Which of 14 crystals of space group Amm2 has a shear modulus of 52 GPa, within 3 GPa? The shear modulus is calculated with PET-OMat-S in UPET, one candidate at a time.

Previous work has computed the mean nearest-neighbour distance for each candidate. The table collects these values.

```
candidate      mean nearest-neighbour distance (Å)
MnFe2Co3P3                                    2.22
Pd2Pt3RuSi3                                   2.44
Al8SiCS2N4                                    2.02
GaCuAg5Sn                                     2.88
GaInCd4Ag2Se8                                 2.60
Ni5AuSn2                                      2.60
IrWO5                                         1.92
Cd3CoSeS3                                     2.46
Ti3VSi8                                       2.49
NiCu5Sn2                                      2.61
B4PN3                                         1.63
InAgSe2                                       2.62
Si7Sn                                         2.39
Fe2Ni4PdPt                                    2.51
```

The choice of candidates draws on a trend seen in crystals of space group Amm2. There, a larger mean nearest-neighbour distance mostly goes with a lower shear modulus.

First up is Cd3CoSeS3, with a result of 20 GPa.

The result is too low. The next pick is MnFe2Co3P3, with a smaller mean nearest-neighbour distance of 2.22 Å. It returns 98 GPa.

Drawing a straight line through the last two results suggests a mean nearest-neighbour distance of about 2.36 Å. Next is Si7Sn, which comes nearest with 2.39 Å. It returns 50 GPa.

That makes this crystal the answer. It took three runs to find it.